The question addressed here is at which biaxial strain in the (0001) plane the mean nearest-neighbour distance of ZrHf3Nb2N6 (P3m1) reaches 2.2179 Å, within 0.0009 Å. It is answered by PBE calculations in VASP. Only the settings -3, -2, -1 and 0 % are accessible to the calculations.

The initial run is made at 0 % and yields 2.2349 Å. The current value is too high. It is known that stretching a crystal usually moves its atoms apart. The search therefore moves to -1 %, which yields 2.2282 Å. Linear estimation from the last two results places the target near -2.5 %. The closest setting available is -3 %, where the value is 2.2178 Å. This value meets the target of 2.2179 Å within the tolerance, and no further run is needed.